At which shear strain between [010] and [001] does the mean nearest-neighbour distance of NbMoAs4 (P2/m) come to 2.600 Å, within 0.001 Å? Calculations with PET-OMat-S, performed in UPET, are used to answer this. Only the following settings can be evaluated: 0, +0.75, +1.5 and +2.25 %.

A first calculation at 0 % yields 2.605 Å. With the first run at the limit of the range giving too high a value, the remaining settings all lie on one side of it. Of these, +1.5 % is taken next. The result is 2.596 Å. Using a linear estimate from the last two runs, the target lies at about +0.83 %. The nearest available setting, +0.75 %, gives 2.600 Å. This meets the tolerance, and the search is complete after three runs.